Finding the biaxial strain in the (001) plane that gives Si2GeSn (P-4m2) a chosen in-plane stress

My aim was to find the biaxial strain in the (001) plane for which the in-plane stress of Si2GeSn (P-4m2) comes to 1.03 GPa with an accuracy of 0.20 GPa. I did this with GFN1-xTB in tblite. Only -2, -1, +1 and +2 % could be used as settings in my runs.

At -1 %, where I began, the value came out as -0.97 GPa. Because more stretching needs more tensile stress, and my value was too low, I tried +2 % next and obtained 1.72 GPa.

Using the last two runs for a linear estimate, I expected the target at roughly +1.2 %. At +1 %, the closest setting I had, the result was 0.89 GPa. Because this result is within the tolerance of the target, I did not need any further runs.